# Search over biaxial strain in the (010) plane for the volume per atom of MgZnSeS (Pmm2)

Looking for the biaxial strain in the (010) plane that gives MgZnSeS (Pmm2) a volume per atom of 22.47 Å³ (within 0.03 Å³). Using PBEsol in GPAW. Settings are limited to 0, +0.8, +1.6 and +2.4 %. Other values cannot be run.

At +2.4 % the value is 23.12 Å³. The result is too high. From physics, stretching a crystal usually gives it more volume. So the search goes to +1.6 %. It gives 22.89 Å³.

By a straight line through the last two points, the target lies at about +0.14 %. The run at 0 %, the closest setting available, gives 22.47 Å³. The result is within the tolerance. The search is finished after three runs.